To identify which of 9 crystals of space group R3m has an effective electron mass of 0.373 mₑ within 0.006 mₑ, we compute the effective electron mass of individual candidates sequentially with BLYP in SIESTA. Structural relaxation preceded the present calculations and was carried out with PBEsol. Previously calculated values of the band gap are available for all candidates and are reported in the table that follows.

| candidate | band gap (eV) |
|---|---|
| SiC | 2.3 |
| Ti2NiPtGe2 | 0.9 |
| AlB4As4N | 1.1 |
| AlB3P2N2 | 1.1 |
| YSc3In3N7 | 0.9 |
| YSc3Ga3N7 | 0.6 |
| ScZnGaO4 | 2.6 |
| MgScGaO4 | 3.4 |
| MgZnAlGa3O8 | 3.3 |

Among crystals of space group R3m, previous calculations indicate that a larger band gap generally accompanies a smaller effective electron mass, and the selection is made accordingly.

1. The initial candidate, MgZnAlGa3O8, returns an effective electron mass of 0.288 mₑ.
2. This result is too low, so a crystal with a smaller band gap is chosen next: ScZnGaO4, with a band gap of 2.6 eV. It gives 0.355 mₑ.
3. A straight line through the last two results places the target at a band gap of about 2.4 eV. Among the remaining candidates, SiC (2.3 eV) comes closest and gives 0.372 mₑ.

With this result, the desired crystal has been found after three runs in total.